I want to know at what pressure the lattice parameter a of MgZrAl2O6 (R32) comes to 5.107 Å, within 0.002 Å, and I determine this from PET-OMat-S calculations run in UPET 0.3.1. I can run the calculation at 0, 1.5, 3, 4.5 and 6 GPa and at no other setting.

The first run, at 0 GPa, gives 5.149 Å.

It is known that pressure usually shortens the lattice parameters. The value I have is too high, so I stepped to 1.5 GPa on the appropriate side and obtained 5.138 Å.

From the last two runs, a linear estimate points to about 5.7 GPa, so I chose 6 GPa as the nearest available setting. It gives 5.107 Å.

This is close enough to the target of 5.107 Å, and the search ends after three runs.